## Searching among crystals that contain mercury for a target formation energy

In this section I try to find which of 9 crystals that contain mercury has a formation energy of −0.1030 eV/atom to within 0.0200 eV/atom, calculating the formation energy of one candidate after another with PBEsol in VASP 6.6.1. The table below gives the mean nearest-neighbour distance for each candidate, taken from earlier calculations.

```
candidate	structure	mean nearest-neighbour distance (Å)
Zn2Hg3Se2S3	R3m	2.432
Ag3AuHg4Te4I4	Pm	2.720
LuMnHg2	P4/mmm	2.916
Zn5HgS6	P3m1	2.333
Zn2Cd3Hg5Te10	P1	2.743
AlHg3	I4/mmm	2.982
NaHgSb	P6_3/mmc	3.004
Cd2HgF6	Immm	2.342
Hg2SnTeS2	Imm2	2.733
```

Earlier results for crystals that contain mercury show that those with a larger mean nearest-neighbour distance mostly also have a higher formation energy, and this trend was used to guide the choice of candidates.

The search begins with Zn2Hg3Se2S3, for which the calculation gives −0.3811 eV/atom.

This is too low, so the next candidate should have a larger mean nearest-neighbour distance: Ag3AuHg4Te4I4, with a mean nearest-neighbour distance of 2.720 Å, which gives −0.2189 eV/atom.

According to a straight line through the last two results, a mean nearest-neighbour distance of about 2.926 Å should meet the target. The closest of the remaining crystals is LuMnHg2, with 2.916 Å, which gives −0.1148 eV/atom.

This value is sufficiently close to the target, so this crystal is the one the search was aiming for.